For YH2Cl (P6/mmm), the thickness of a film with (11-20) faces giving a surface energy of 0.46 J/m², within 0.01 J/m², was sought. The runs used r2SCAN in VASP 6.6.1. Runs were available for 3.8, 7.6, 11.4 and 15.2 Å, and only for these.

The search began at 15.2 Å, which gave 0.57 J/m². The value from the first run was too high. That run had used an extreme setting, so all remaining settings lay on one side of it, and 11.4 Å came next, giving 0.56 J/m². A further step in the same direction, to 7.6 Å, gave 0.54 J/m². The step had been in the right direction but too short. The next run, at 3.8 Å, went further and gave 0.46 J/m². This was within the tolerance, and the search ended after four runs.

Every run mentioned above appears in the table that follows, ordered as it was carried out.

```
thickness (Å)  surface energy (J/m²)
15.2                            0.57
11.4                            0.56
7.6                             0.54
3.8                             0.46
```